## HfNb5N6 (C2/m): strain along [100] under uniaxial stress required for a target volume per atom

The aim is the strain along [100] under uniaxial stress that brings the volume per atom of HfNb5N6 (C2/m) to 10.866 Å³, within 0.006 Å³. Calculations with r2SCAN in VASP answer this. Runs exist for -3.6, -2.4, -1.2 and 0 % and for no other setting.

At 0 %, the first run yields 10.903 Å³. Because stretching a crystal usually gives it more volume, a value that is too high calls for −2.4 %. This gives 10.831 Å³. From a straight line through the last two results, the target lies at about −1.2 %. We run at −1.2 %, the nearest setting available, and obtain 10.863 Å³. The target of 10.866 Å³ is thus met within tolerance, after three runs.